## The change in volume per atom of Th2P2SeS (P2_1/m) as a function of pressure

Our task is to find the pressure that brings the change in volume per atom of Th2P2SeS (P2_1/m) to −2.64 %, within 0.10 %. Each trial is a calculation with PBEsol, run in the unnamed code. Runs can only be made at 1, 2, 3 and 4 GPa.

The first run, at 4 GPa, gives −3.49 %. The opening run, at one extreme of the settings, fell short of the target. Because of this, only settings on one side are left. We try 3 GPa next and obtain −2.68 %. At 3 GPa we obtain −2.68 %, and the target is met. In total the search took two runs.